# Minimum direct gap of LaBr3 (P6_3/m) as a function of pressure

Target: minimum direct gap of LaBr3 (P6_3/m) equal to 5.465 eV (tolerance 0.010 eV). Varied: pressure. Method: HSE06@PBE, GPAW. Structure relaxation was carried out with r2SCAN prior to the calculations reported here. The data set contains runs at 0, 1, 2 and 3 GPa and at no other settings.

At 0 GPa, the first calculation yields 5.394 eV. The search started at an end of the setting range. That run gave a value below the target, so the remaining candidates all lie on one side of it. 2 GPa is next and gives 5.535 eV. Fitting a straight line to the last two results puts the target near 1.0 GPa. The run at 1 GPa, the closest available setting, gives 5.468 eV. The result matches 5.465 eV within the tolerance. The search ends after three runs.